I searched 13 crystals that contain germanium for a band gap of 2.99 eV, allowing 0.20 eV. The calculations were made with WC in ABINIT 10.8.3, one candidate after another. Before these calculations, the structures were relaxed with PBEsol.

Below is the mean atomic mass of every candidate, which did not need to be calculated:

| candidate | mean atomic mass (u) |
|---|---|
| NiAuPdGe (P3m1) | 108.68 |
| SiGeO4 (Cmmm) | 27.45 |
| HfGeO4 (Cmmm) | 52.52 |
| Ge2SiN4 (spinel) | 32.77 |
| MgTi2GeO6 (R3) | 28.87 |
| Rb2GeF6 (P-3m1) | 39.73 |
| RbKGeF6 (P3m1) | 34.58 |
| HfTiGe2O8 (Immm) | 41.63 |
| Si4Ge2SnC (P3m1) | 48.54 |
| SrTi2GeO6 (P4/mmm) | 35.20 |
| SiGe3 (P3m1) | 61.49 |
| HfSi2GeO8 (Imm2) | 36.27 |
| RbGeI2Br (Cm) | 98.36 |

The search was guided by a trend seen in earlier results for crystals that contain germanium, namely that a higher mean atomic mass mostly comes with a smaller band gap.

The first candidate was NiAuPdGe, for which the band gap came out as 0.00 eV.

That is too low, so I took a crystal with a lower mean atomic mass next: SiGe3, with a mean atomic mass of 61.49 u. It gave 0.00 eV.

The result being too low, the next candidate was MgTi2GeO6, which has a lower mean atomic mass (28.87 u). It gave 1.57 eV.

Since this falls short of the target, I turned to a crystal with a lower mean atomic mass, namely SiGeO4 (27.45 u), and obtained 3.00 eV.

This crystal is therefore the one sought, found after four runs.